The biaxial strain in the (0001) plane at which the strain normal to the plane of ZrOs2 (P6_3/mmc) reaches 1.19 % within 0.20 % is sought. It is determined by PBEsol calculations with VASP. Runs are restricted to -2.4, -1.2, +1.2 and +2.4 %, and no other settings can be used.

Starting at +2.4 %, the result is -2.41 %.
It is known that a crystal that is stretched in a plane usually gets thinner across it. With the current value too low, -1.2 % was therefore chosen next, and 1.14 % was obtained.
Since the target is reached within the tolerance, the search is complete.